Aim of this series: the share of In replaced by Al giving In2O3 (R-3c) a density of 4.1 g/cm³ within 0.2 g/cm³, found from runs with PBEsol+D3 in GPAW 26.7.0. The runs were limited to 0, 25, 50, 75 and 100 %. No other settings were possible.

The series began at 75 %, with a result of 5.1 g/cm³. Too high. With only one point the direction was not known, so a second run followed at 100 %, giving 4.0 g/cm³. The search ended here, since the result was inside the tolerance. Total: two runs.